Which pressure gives HfSnSO2 (P4/mmm) a lattice parameter a of 4.084 Å? We accept any result within 0.002 Å. To find out, we run PBE calculations in GPAW. Keep in mind that only a few settings are available. They are 0, 2, 4 and 6 GPa.

Our starting point is 0 GPa. There the calculation gives 4.114 Å. The current value is too high. Here the physics helps, since pressure usually shortens the lattice parameters. The next setting is therefore 2 GPa. It gives 4.098 Å. Draw a straight line through the last two runs. It reaches the target at about 3.8 GPa. The nearest available setting is 4 GPa, which gives 4.083 Å. The result is close enough to the target of 4.084 Å. We can stop the search now.